This section finds the share of Ni replaced by Fe that gives Ni2B (I4/mcm) a density of states near the Fermi level of 0.744 states/eV per atom. The tolerance is 0.003 states/eV per atom. PBE calculations in VASP 6.6.1 are used. The choice of setting is limited to 0, 37.5, 62.5, 87.5 and 100 %.

A first calculation at 87.5 % yields 0.754 states/eV per atom.

The value is too high, and the direction is not yet known. A run at 37.5 % gives 0.745 states/eV per atom.

The target is met within the tolerance, and the search is complete.